Let's find, for BaSi2 (P-3m1), the thickness of a film with (11-20) faces at which the surface energy is 0.443 J/m², allowing 0.002 J/m² either way. The calculations are done with PET-OMat-S in UPET. The runs available to us cover 4, 6.1, 8.1 and 10.1 Å, and nothing in between.

At 8.1 Å, the first calculation comes out at 0.450 J/m².

Since the value is above the target and one run doesn't show the direction, we add a second run at 6.1 Å, which gives 0.479 J/m².

The last step moved away from the target, so now we try 10.1 Å, on the opposite side. It gives 0.444 J/m².

So we are within the tolerance of the target and can stop here.